This search determines the biaxial strain in the (110) plane that brings the mean nearest-neighbour distance of CoSi2 (fluorite) to 2.3041 Å, within 0.0010 Å. Calculations use PET-MAD-S 1.6 and are performed in UPET. Runs are available only at the following settings: -1.6, -0.8, 0, +0.8 and +1.6 %.

Run 1, at 0 %: 2.2990 Å. Because stretching a crystal usually moves its atoms apart, and the value obtained so far is too low, the search moves to +0.8 %. This run gives 2.3011 Å.

A straight line through the two most recent results crosses the target at approximately +1.94 %. Calculated at +1.6 %: 2.3038 Å. The search is terminated: the tolerance is satisfied after three runs.